This search looks for the share of Ge replaced by C that gives Si3Ge3N8 (Pm) a mean nearest-neighbour distance of 1.7780 Å, within 0.0100 Å. Each run is a calculation with SevenNet-l3i5 in SevenNet. The calculations could be run only at 0, 33.3, 66.7 and 100 %.

We start at 100 %. The result is 1.5467 Å. The first run sat at one end of the range of settings, and its result came out too low. That leaves settings on one side only. The next run, at 66.7 %, gives 1.6111 Å. The last step went the right way, but not far enough. The next run goes further, to 33.3 %, and gives 1.6773 Å.

That was the right direction, just too short a step. So we push on to 0 %. The result is 1.7798 Å. The value falls within the tolerance. With four runs, the search is complete. By interpolation, the value would hit 1.7780 Å exactly at roughly 0.6 %.